Task: find the strain along [001] under uniaxial stress at which La2Sn2O7 (Fd-3m) has a volume per atom of 13.745 Å³ ± 0.008 Å³, using PBEsol in the unnamed code. You can run the calculation at -3, -2, -1 and 0 %, but at no other setting.

We start at -2 % and obtain 13.797 Å³.

The current result is too high. Because stretching a crystal usually gives it more volume, the step goes to -3 %. It gives 13.744 Å³.

That meets the target 13.745 Å³ within the tolerance. Search complete after two runs.

Exactly 13.745 Å³ would require about -2.98 %, by interpolation between the runs.